Target: an ionisation energy of 6.26 eV, within 0.20 eV. Candidates: 17 films with (001) faces. Method: HSE06@PBE in GPAW, one crystal per run. Before these calculations, all structures had been relaxed with PBEsol. Earlier calculations give the following values of band gap for the candidates:

```
candidate      crystal structure                     film  band gap (eV)
SnO2(001)                 rutile                    8.0 Å           2.18
SiO2(001)                 rutile                    9.4 Å           4.49
RbF(001)               rock salt                    8.4 Å           6.79
KClO4(001)                  Pnma                   10.9 Å           7.64
HfGeO4(001)               I4_1/a                    5.2 Å           5.27
CaO(001)               rock salt                   11.9 Å           4.33
CsAgCl2(001)                   –  11 Å, Ag at the surface           4.30
PtI2(001)                 P2_1/c                   10.0 Å           1.12
NaClO4(001)                 Cmcm                   14.2 Å           7.57
WPbO4(001)                I4_1/a                   11.9 Å           4.27
Si(001)                  diamond         12.2 Å, H-capped           1.73
SiGe(001)                   C2/m          6.7 Å, H-capped           2.20
SrO(001)               rock salt                   12.8 Å           3.84
CaSe(001)              rock salt                    5.9 Å           3.57
PbS(001)               rock salt                    8.9 Å           1.40
BaSrPdO3(001)                  –  13 Å, Ba at the surface           1.88
Ge(001)                 P4_32_12          5.3 Å, H-capped           2.56
```

Earlier results for films with (001) faces show that those with a larger band gap mostly have a higher ionisation energy. We use this to guide the choice of the next candidate.

1. Starting with SnO2(001), we obtain 7.86 eV.
2. Since the value is too high, the next choice is PtI2(001), whose band gap of 1.12 eV is smaller. It yields 6.30 eV.

That meets the requirement, and this crystal is the one the search was after. The search took two runs.